For AlGaO3 (R3c), the biaxial strain in the (0001) plane was sought at which the strain normal to the plane equalled 0.981 % to within 0.090 %. The runs used PBEsol in VASP. Calculations could be carried out only at -1.5, -0.75, +0.75 and +1.5 %.

The search began at -0.75 %, which gave 0.475 %.

The current value was too low, and a crystal that is stretched in a plane usually gets thinner across it. Accordingly, -1.5 % was chosen as the next setting. Its run gave 0.961 %.

The tolerance was met at this point, and the search ended.